We determine at what biaxial strain in the (001) plane the mean nearest-neighbour distance of SrHF (half-Heusler) comes to 2.5138 Å within a tolerance of 0.0020 Å. The calculations are carried out with AM05 in Quantum ESPRESSO. Runs are available at -1.5, -0.75, 0, +0.75 and +1.5 % and at no other setting.

Starting at 0 %, we obtain 2.5103 Å. As the current result is too low and stretching a crystal usually moves its atoms apart, the search continues on the side this indicates, with +0.75 %. That run gives 2.5190 Å. The search ends without a setting that satisfies the tolerance. Settings 0 % and +0.75 % are neighbours and their results enclose the target of 2.5138 Å, yet both miss it by more than allowed. Interpolating linearly between them places the target near +0.30 %, while the closest actual result, 2.5103 Å, belongs to 0 %.